The question is which of 13 crystals of space group P4/mmm has a c-axis Drude plasma energy of 8.55 eV, within 0.20 eV. The c-axis Drude plasma energy is calculated with PBEsol in VASP, one candidate at a time. The following values of the Fermi velocity were calculated earlier. There is one per candidate.

```
candidate  mean Fermi velocity (×10⁵ m/s)
In2CoCu                              5.83
AlRh2Ir                              3.70
Rh2WMo                               7.15
NiPt2Ru                              2.96
CoCuMo2                              3.50
NbPtMo2                              5.19
Al2CuAg                              8.87
NbCoRu2                              4.05
HfTiCO                               6.30
TaRhRu2                              4.71
InBi                                 9.79
TiAgPt2                              2.19
InCuAu2                             11.87
```

For crystals of space group P4/mmm, earlier data link Fermi velocity and c-axis Drude plasma energy. A higher Fermi velocity mostly comes with a higher c-axis Drude plasma energy. The search follows this link.

The search starts with NbPtMo2. The result is 7.51 eV. The value falls short of the target. The search moves to a higher Fermi velocity. Rh2WMo has 7.15 ×10⁵ m/s and gives 6.65 eV. This goes against the rule of thumb. Rh2WMo moved the result away from the target. Factors other than the Fermi velocity play a part. With the result below the target, InCuAu2 is chosen for its higher Fermi velocity of 11.87 ×10⁵ m/s. It gives 8.67 eV. The result is within the tolerance of the target. This crystal is the answer, found after three runs.